This section determines the pressure required for ZnSe (zinc blende) to reach a volume per atom of 23.2 Å³ within 0.2 Å³. All runs were performed in the unnamed code at the PBE level. No settings other than -1, 0, 0.9 and 30 GPa are accessible in the calculations.

Starting at 0 GPa gave 23.6 Å³.

As the result is too high and pressure lowers the volume per atom, the search was moved accordingly. With 0.9 GPa, 23.2 Å³ was obtained.

This lies within the tolerance, and the search was completed.